In this example we wanted to know at which strain along [0001] under uniaxial stress the band gap of MgSiO3 (R-3) reached 7.157 eV, within 0.005 eV. We answered this with r2SCAN+rVV10 calculations in the unnamed plane-wave code. We could only run calculations at -2, -1, 0, +1 and +2 %, so we limited the search to these settings.

Our first run was at +2 %. It gave 6.953 eV. We had started at one end of the range, and the result there was already too low. Because no setting lay further out on that side, the search could only continue in the other direction. The next run used 0 % and returned 7.121 eV. The direction was right and the step too small. A run further on, at −1 %, gave 7.160 eV. This met the target of 7.157 eV within the tolerance, so we stopped. Interpolating between the runs, we estimated that exactly 7.157 eV would be reached at about −0.92 %.